This experiment determines, with PBEsol in VASP 6.6.1, the thickness of a film with (11-20) faces at which MgZnSe2 (P3m1) has a mean nearest-neighbour distance within 0.001 Å of 2.432 Å. The available settings are limited to 4.1, 6.1, 8.2 and 10.2 Å, and each run uses one of these.

Run 1, at 8.2 Å, gives 2.434 Å.

The value exceeds the target, and one run does not show which way to go, so 4.1 Å is tried next. It gives 2.405 Å.

The target therefore lies between the results at 4.1 Å and 8.2 Å, so the next run is at 6.1 Å, between the two. It gives 2.432 Å.

This meets the target of 2.432 Å within the tolerance, and the search stops here.